# A search over the thickness of a film with (0001) faces for a target ionisation energy of SnO2 (P3_121)

For SnO2 (P3_121), the ionisation energy depends on the thickness of a film with (0001) faces. The aim is an ionisation energy of 8.232 eV, within 0.040 eV. We calculate it with PBE in CP2K. The choice of setting is limited. A run can be made at 6.4, 8.5, 10.6 and 12.8 Å only.

The search starts at 12.8 Å, which gives 7.417 eV. The value from the first run is too low. That run used the outermost setting, so nothing lies further in that direction. We therefore turn to 8.5 Å, and obtain 7.610 eV. The step was in the right direction but too small. The next setting is 6.4 Å. There the value is 8.245 eV. The result is close enough to 8.232 eV. The search is complete after three runs.